**Searching among crystals with the cubic perovskite structure that contain oxygen for a chosen bulk modulus**

The search covers 9 crystals with the cubic perovskite structure that contain oxygen, with the goal of a bulk modulus of 101 GPa within 2 GPa. One candidate at a time is calculated with PBE, run in VASP.

The volume per atom of each candidate is already known from earlier calculations and is listed in the table below.

| candidate | volume per atom (Å³) |
|---|---|
| LaAlO3 | 11.1 |
| MgSnO3 | 13.0 |
| MgTaO3 | 12.8 |
| SiPbO3 | 10.5 |
| YAlO3 | 10.2 |
| InFeO3 | 10.9 |
| SrPbO3 | 15.8 |
| ScAlO3 | 9.7 |
| SrZrO3 | 14.6 |

The search is guided by a trend seen in earlier results for crystals with the cubic perovskite structure that contain oxygen, where a larger volume per atom mostly comes with a lower bulk modulus.

1. Starting with InFeO3, we obtain 166 GPa.
2. To bring the value down toward the target, we move to a larger volume per atom with SrZrO3, whose volume per atom is 14.6 Å³. Its result is 153 GPa.
3. The result lies above the target, so the next choice is SrPbO3, with a larger volume per atom of 15.8 Å³. This gives 102 GPa.

This crystal meets the requirement, and the search is complete after three runs.